### Solution sheet: maximum atomic spin moment of films that contain arsenic

Which of 8 films that contain arsenic has a maximum atomic spin moment of 2.301 μB, within 0.040 μB? The maximum atomic spin moment is calculated for one candidate at a time, with PBE in SIESTA 5.4.2. The structures come from an earlier relaxation with PBEsol. The table below gives the density of states near the Fermi level for each candidate. The values come from earlier calculations.

| candidate | crystal structure | film | DOS within 0.2 eV of the Fermi level (states/eV per atom) |
|---|---|---|---|
| Ba3Mn6As2P4(101) | – | 11 Å, As at the surface | 0.69 |
| MnAs(100) | Pnma | 5.4 Å | 0.66 |
| BaCr2As2(101) | I4/mmm | 11.5 Å | 0.66 |
| LiMnAs(100) | P4/nmm | 7.6 Å | 0.50 |
| CsFe2SiAs(100) | I4mm | 7.3 Å | 0.76 |
| V3AsP2(10-10) | – | 8 Å, As at the surface | 0.82 |
| RbFe2As2(101) | I4/mmm | 3.6 Å | 0.66 |
| KFe2As2(101) | I4/mmm | 7.1 Å | 0.77 |

We choose by density of states near the Fermi level. For films that contain arsenic, a higher density of states near the Fermi level has mostly gone with a smaller maximum atomic spin moment. Start with BaCr2As2(101). The result is 3.461 μB. The result is above the target. We pick a crystal with a higher density of states near the Fermi level. This is KFe2As2(101), at 0.77 states/eV per atom. It gives 2.296 μB. This is the crystal we were looking for.